Runs with r2SCAN in VASP 6.6.1 are to find the biaxial strain in the (010) plane at which the in-plane stress of ZrHf4Ti3O4 (Cm) is -6.7 GPa, within 0.6 GPa. The settings are limited to -1.6, -0.8, +0.8 and +1.6 %.

The first setting, -0.8 %, gives -3.2 GPa.

More stretching needs more tensile stress. With the value too high, this points to -1.6 %, which gives -6.6 GPa. This lies within tolerance. No further runs are needed.